## A target Debye temperature among crystals of space group Pm-3m

The goal is a crystal with a Debye temperature of 246.0 K, within 9.0 K. The candidates are 11 crystals of space group Pm-3m. We compute them one after another with PET-MAD-S 1.6 in UPET 0.3.1.

The following table gives the known mean atomic mass for all candidates.

\begin{tabular}{lr}
\hline
candidate & mean atomic mass (u) \\
\hline
La4SbAs3 & 113 \\
Lu4Se3S & 121 \\
Li3TlSe3 & 66 \\
In4CN3 & 64 \\
As & 75 \\
Ca3GeSe4 & 64 \\
BaSr3F8 & 46 \\
Y3GaP4 & 58 \\
Ge & 73 \\
SnPb3SeS3 & 114 \\
Mg8Si3Ge & 29 \\
\hline
\end{tabular}

The choice of candidates follows a trend in earlier results for crystals of space group Pm-3m. There, a higher mean atomic mass mostly comes with a lower Debye temperature.

We compute Ge first and obtain 303.0 K. This exceeds the target. The next candidate has a higher mean atomic mass. We choose La4SbAs3, with 113 u, which yields 269.2 K. The result is too high. We therefore pick a crystal with a higher mean atomic mass: Lu4Se3S, at 121 u. It gives 239.9 K. It matches 246.0 K within the tolerance. The search ends after three runs.